The search concerns 12 crystals that contain hafnium, of which one with a Young's modulus of 214 GPa (within 10 GPa) is wanted. Each Young's modulus is calculated separately with PET-MAD-S 1.6 in UPET. The table below lists the volume per atom of the candidates as known from earlier calculations.

| candidate | volume per atom (Å³) |
|---|---|
| HfNbW2Mo2 (Imm2) | 17.6 |
| HfV3N4 (R-3m) | 9.4 |
| Zr2HfN3 (C2/m) | 12.0 |
| HfC (P6_3/mmc) | 14.9 |
| Hf2Si3C5 (R3m) | 12.5 |
| HfTi2TaSi8 (Pm) | 14.7 |
| MgHfZn4 (F-43m) | 16.1 |
| ZrHfN2F2 (P-4m2) | 11.4 |
| HfTiSi4 (F222) | 15.1 |
| HfW2SnSe8 (C2/m) | 24.6 |
| Zr2HfCN2 (Immm) | 12.3 |
| ZrHf4CN4 (Imm2) | 11.9 |

The choice is guided by earlier results for crystals that contain hafnium, in which those with a larger volume per atom mostly have a lower Young's modulus.

1. The search starts with HfC, giving 266 GPa.
2. The result exceeds the target, and a candidate with a larger volume per atom is therefore chosen, namely HfNbW2Mo2 (17.6 Å³). It yields 207 GPa.

The target value of 214 GPa is reached with this crystal, after two runs in total.